**Which pressure gives ScN (rock salt) the linear thermal expansion coefficient at 300 K we want**

The target is a linear thermal expansion coefficient at 300 K of 7.1 ×10⁻⁶/K for ScN (rock salt), within 0.1 ×10⁻⁶/K. I varied the pressure and calculated each setting with PBEsol in VASP. The runs are limited to 0, 1.5, 3 and 6 GPa.

The first run, at 0 GPa, gives 7.6 ×10⁻⁶/K. Since the first run already used a setting at the end of the range, there was nowhere to go but back. Its value had been too high. I moved to 3 GPa. That run gives 7.0 ×10⁻⁶/K.

This one is within the tolerance. The search is finished. By interpolation between the runs, 7.1 ×10⁻⁶/K falls at about 2.50 GPa.